## Searching crystals that contain indium for a given formation energy

Among 13 crystals that contain indium, the search looks for one with a formation energy of -0.318 eV/atom (within 0.040 eV/atom). Each candidate is calculated separately with PBE+D3(BJ) in VASP. The following table collects the mean nearest-neighbour distance of the candidates, as found in earlier calculations.

| candidate | mean nearest-neighbour distance (Å) |
|---|---|
| InAgNF (R3m) | 2.3388 |
| In4Te2SeS (Cm) | 2.6700 |
| LiIn2 (CdI2 type) | 2.9221 |
| In3Sb3Te2SeS6 (Cm) | 2.6883 |
| InB5N6 (R32) | 1.5181 |
| InAuAsBr (P3m1) | 2.6441 |
| Ga2In4Se5S (Cm) | 2.5269 |
| InTe (NiAs type) | 3.1080 |
| GaInS2 (P3m1) | 2.4419 |
| LiInH2F2 (R3m) | 1.9053 |
| InCuCl2F2 (P4mm) | 2.2770 |
| InB5P2N4 (Cm) | 1.5841 |
| In6Te5S (Cm) | 2.8039 |

The choice of candidates is guided by earlier results for crystals that contain indium. In these, a larger mean nearest-neighbour distance has mostly come with a higher formation energy.

First, LiIn2 is calculated. Its formation energy is -0.173 eV/atom. Too high, so the next choice is In3Sb3Te2SeS6, whose mean nearest-neighbour distance is smaller (2.6883 Å). The result is -0.399 eV/atom. A linear estimate from the last two results places the target near a mean nearest-neighbour distance of 2.7721 Å. The closest remaining candidate is In6Te5S, at 2.8039 Å. It gives -0.305 eV/atom. This crystal fits the search, and no further candidates are needed.